Setting the density of TaAl2Ni (I-4m2) by adjusting the strain along [001] under uniaxial stress

At what strain along [001] under uniaxial stress does TaAl2Ni (I-4m2) get a density of 8.282 g/cm³, within 0.006 g/cm³? Calculations with PBE in Quantum ESPRESSO answer that. The available runs are at -4.5, -3, -1.5 and 0 %, and computing at any other setting was not possible.

Starting at -4.5 %, the result is 8.347 g/cm³.

So far the result is too high, and stretching a crystal usually lowers its density. That points to -3 %, and running it gave 8.315 g/cm³.

A straight line through the last two runs reaches the target at about -1.5 %. The nearest available setting is -1.5 %, which gives 8.279 g/cm³.

Close enough: the result is within tolerance, and three runs were needed in total.